**Searching among crystals of space group P2 that contain oxygen for a crystal with a chosen formation energy**

This search looks among 10 crystals of space group P2 that contain oxygen for a formation energy of −1.82 eV/atom within 0.04 eV/atom. Each candidate is calculated in turn with PBE in VASP.

From earlier calculations, mean nearest-neighbour distance is already known for each candidate:

```
candidate    mean nearest-neighbour distance (Å)
MgZnMo2O8                                  1.869
HfSiGeSnO8                                 1.889
Hf2TiSnO8                                  2.017
HfSiGe2O8                                  1.841
MgZnCr2O8                                  1.768
MgCdMo2O8                                  1.885
MgZnW2O8                                   1.893
HfTiVMoO8                                  1.971
CrCo2WO8                                   1.882
Si2GeSn3O12                                1.753
```

For crystals of space group P2 that contain oxygen, earlier results indicate that formation energy mostly falls where mean nearest-neighbour distance is larger. The search uses this to pick candidates.

A first calculation on HfSiGe2O8 yields −2.28 eV/atom.

Too low. Next is Si2GeSn3O12, whose mean nearest-neighbour distance of 1.753 Å is smaller, with a result of −1.84 eV/atom.

That matches −1.82 eV/atom closely enough, so the search stops after two runs.